### A search over the biaxial strain in the (11-20) plane for a target density in GeSn (R-3m)

The aim is a density of 5.792 g/cm³ for GeSn (R-3m), within 0.010 g/cm³, by changing the biaxial strain in the (11-20) plane. Each setting was calculated with PBEsol, using VASP. Since the calculations can only be done at -4.5, -3, -1.5 and 0 %, the question really comes down to which of these settings gets closest.

Starting at 0 %, the value is 5.511 g/cm³.
The current result is too low, and stretching a crystal usually lowers its density. Putting those two together, the next setting to try was −1.5 %. It gave 5.604 g/cm³.
A linear estimate from the last two runs suggests −4.5 %. I ran the nearest available setting, −4.5 %, and got 5.788 g/cm³.
This result is within the tolerance, which ends the search.